Screening crystals of three elements for a target mean nearest-neighbour distance

Which of 17 crystals of three elements has a mean nearest-neighbour distance of 2.59 Å, within 0.03 Å? The mean nearest-neighbour distance is calculated with PET-OMat-S+D3(BJ) in UPET 0.3.1, one candidate at a time. The table gives the mean atomic mass, already known, for every candidate.

```
candidate     structure  mean atomic mass (u)
GeSbTe3             R-3                115.44
RbClO4            F-43m                 30.82
AlGa2N3          P6_3mc                 34.74
MgTi2O5            Cmcm                 25.00
Ga2InN3           P-3m1                 49.38
BiSbTe3              Cm                142.71
ZnCd3S4            Pmm2                 66.36
VRuSb      half-Heusler                 91.26
YCuSe2           P2_1/c                 77.60
TiSn2S6           P-3m1                 53.07
WMoTe4               Cm                131.70
AlGaBi2           P-4m2                128.67
Al2InN3            Immm                 35.13
Li8HfO6             R-3                 22.00
ZrSn2S6            C2/m                 57.89
CdHgCl4            C2/m                 75.80
Zr3HfO8            C2/m                 48.35
```

Among crystals of three elements, those with a higher mean atomic mass have mostly had a larger mean nearest-neighbour distance in earlier results, and the choice of candidates follows this.

1. For BiSbTe3, the first candidate, the mean nearest-neighbour distance is 3.04 Å.
2. Too high. Next is VRuSb, whose mean atomic mass is lower at 91.26 u, giving 2.59 Å.

The result is within the tolerance, and this crystal is the one sought.